**Search over biaxial strain in the (010) plane for a target band gap in ZrPbS3 (Pnma)**

Sought here is the biaxial strain in the (010) plane that gives ZrPbS3 (Pnma) a band gap of 1.11 eV within 0.01 eV. The values come from LDA in SIESTA 5.4.2. Prior to these calculations, PBE was used to relax the structures. Runs are possible only at -3.6, -2.4, -1.2 and 0 %.

A first calculation at 0 % returns 1.22 eV. Starting from an extreme setting gave a value that was too high. That leaves settings on one side only, and −2.4 % comes next, with a result of 1.11 eV. This falls within the tolerance, so the search for 1.11 eV ends with two runs.